### Finding the share of Ti replaced by Pb at which TiO (P-62m) reaches a target lattice parameter a

Calculations with PBEsol in the unnamed code are used to find the share of Ti replaced by Pb that brings the lattice parameter a of TiO (P-62m) to 5.025 Å, within 0.003 Å. Calculations can be done at 0, 5.56, 11.11 and 16.67 % and at no other setting.

A first calculation at 5.56 % yields 4.998 Å. The result falls short of the target, and a single run gives no direction. A second run at 0 % yields 4.956 Å. A straight line through the two latest results crosses the target near 9.1 %. The closest available setting is 11.11 %, and it yields 5.003 Å. A straight line through the last two runs reaches the target at about 16.3 %. The nearest setting available is 16.67 %, which gives 5.024 Å. With this value the target of 5.025 Å is met, and no further run is needed.